### Target electron affinity among single layers

Candidates are taken from 10 single layers and calculated one by one with VASP at the rev-vdW-DF2 level, until one has an electron affinity within 0.050 eV of 5.441 eV. All structures had been relaxed beforehand using PBEsol. The band gap of each candidate is known from earlier calculations:

| candidate | band gap (eV) |
|---|---|
| NbReWMoS8 | 1.2 |
| WMoSe4 | 1.6 |
| ScInSb4Se8Br2 | 1.1 |
| Zr2TiS6 | 0.6 |
| CrSBr | 0.5 |
| InSb2Se4Br | 1.2 |
| ZrHf2S6 | 1.1 |
| NbReMo2S8 | 1.2 |
| TiSn2S6 | 0.6 |
| ScSb2Se4Br | 0.8 |

For single layers, earlier results indicate that the electron affinity is mostly smaller where the band gap is larger. Candidates are selected accordingly.

1. Candidate 1: WMoSe4, result 3.882 eV.
2. The value is too low. ScSb2Se4Br, whose band gap is smaller at 0.8 eV, is calculated next and gives 4.533 eV.
3. Since the value is below the target, CrSBr is chosen for its smaller band gap (0.5 eV). Result: 5.437 eV.

This crystal fits the search, which ends after three runs.